This section determines, by AM05 calculations in VASP, the biaxial strain in the (111) plane that brings the volume per atom of SrSnO3 (cubic perovskite) to 13.590 Å³ within 0.050 Å³. Only the settings -1.5, 0, +1.5 and +3 % can be computed.

A first calculation at 0 % returns 13.470 Å³. The setting +3 % is chosen next, since the value so far is too low and stretching a crystal usually gives it more volume. The calculation at +3 % gives 14.004 Å³.

The target lies between the results at 0 % and +3 %, so the next run is at +1.5 %, between the two. It gives 13.731 Å³. None of the available settings gives a result within the tolerance of the target value. The results for 0 % and +1.5 %, which are neighbours, enclose 13.590 Å³. The closer one belongs to 0 % and amounts to 13.470 Å³. Linear interpolation places the target at about +0.7 %.